Here is our question. At which biaxial strain in the (001) plane does the volume per atom of NbC (rock salt) reach 11.617 Å³, within 0.030 Å³? We answer it with PBE calculations in VASP. Only the following settings can be chosen for a run: 0, +1, +2 and +3 %.

The first run is at 0 %. It gives 11.259 Å³. The current value is too low. Here the physics helps, since stretching a crystal usually gives it more volume. The next setting is therefore +1 %. It gives 11.446 Å³. From the last two runs, a linear estimate gives about +1.9 %. The nearest available setting is +2 %. It yields 11.635 Å³. That is what we wanted. The target of 11.617 Å³ is reached within the tolerance, and the search ends after three runs.